Locating a crystal of a given bulk modulus among crystals of space group Cm

Using PET-MAD-S 1.6 in UPET, we calculate the bulk modulus of 12 crystals of space group Cm one by one until one reaches 205 GPa within 6 GPa.

The following table collects the volume per atom of the candidates, taken from earlier calculations.

| candidate | volume per atom (Å³) |
|---|---|
| B6AsP5 | 11.999 |
| AlGa3PN3 | 13.136 |
| TaNb5N6 | 10.912 |
| SiGe4C7 | 12.059 |
| Al2GaSbN2 | 14.670 |
| AlIn4Sb2As3 | 29.626 |
| Ta2NbWO6 | 11.301 |
| Mg3Zn2CdSe3S3 | 23.656 |
| ScGa2In3N6 | 13.915 |
| Y3Sc3AlN7 | 12.483 |
| Mg10Al3Cd | 21.359 |
| Zn2Cd3Se2S3 | 24.097 |

Among crystals of space group Cm, a larger volume per atom mostly goes with a lower bulk modulus, according to earlier results. The search uses this to pick the next candidate. Our first calculation, on SiGe4C7, returns 121 GPa. The result falls short of the target. We therefore pick TaNb5N6, whose volume per atom is smaller at 10.912 Å³, and obtain 291 GPa. A linear estimate from the last two results suggests a volume per atom of about 11.492 Å³. Among those left, Ta2NbWO6 is closest with 11.301 Å³. Its result is 209 GPa. This crystal meets 205 GPa, and the search concludes.